## Determination of the biaxial strain in the (010) plane at which MnFe5 (P2/m) attains a specified strain normal to the plane

For MnFe5 (P2/m), runs with PET-OMat-S in UPET were used to locate the biaxial strain in the (010) plane that gives a strain normal to the plane of −0.66 % ± 0.07 %. Calculations are available only at the following settings: -1, -0.5, +0.5 and +1 %.

The search begins at −0.5 %, where the result is 0.34 %.

As a crystal that is stretched in a plane usually gets thinner across it, and the value obtained so far was too high, the search continued with +1 %. The result was −0.69 %. The search therefore ends, having required two runs in total.